A search among crystals that contain sulfur for a given band gap

Which of 13 crystals that contain sulfur has a band gap of 0.6 eV, within 0.1 eV? The band gap is calculated for one candidate at a time, with r2SCAN in GPAW.

We start from known values of the formation energy. Earlier calculations give them for all candidates, as listed below.

```
candidate   structure  formation energy (eV/atom)
ZnAg2PbS4       I-42m                      -0.380
CdCu2SnS4       I-42m                      -0.548
MgPb3S4         Pm-3m                      -0.819
Ca3SeS2         P-6m2                      -2.338
Pb10SeS9         C2/m                      -0.683
Ta2S5          I4/mmm                      -0.656
SiGeSe2S2          C2                      -0.496
Ni4Sb3S5           R3                      -0.323
NaAlTeS          Pmm2                      -1.023
Cu3S4           Fd-3m                      -0.109
Rb2Li2SeS      P2_1/m                      -1.390
Ge3SnTe2S2     P4/mmm                      -0.003
Hf2Pt2SeS7         Cm                      -1.034
```

Earlier results for crystals that contain sulfur show a trend. Those with a higher formation energy mostly have a smaller band gap. We use this to guide the choice.

1. For ZnAg2PbS4, the first candidate, the calculated band gap is 0.0 eV.
2. Too low. A crystal with a lower formation energy is next. Pb10SeS9 has -0.683 eV/atom and gives 0.6 eV.

The value fits the target within the tolerance. The search ends after two runs.